Using PBE in VASP, we searched for the biaxial strain in the (0001) plane at which Sc2InN3 (P-3m1) has an in-plane stress of 9.1 GPa, within 1.0 GPa. Only -2.4, -1.2, +1.2 and +2.4 % are available as settings for the runs.

Starting at -2.4 %, we obtain -11.4 GPa. The current result is too low. Because more stretching needs more tensile stress, the search moved to +1.2 %, which gave 5.0 GPa. The linear estimate is +2.1 %. The nearest setting we can use is +2.4 %. It gives 9.5 GPa. The search stops here, since the result matches 9.1 GPa within the tolerance.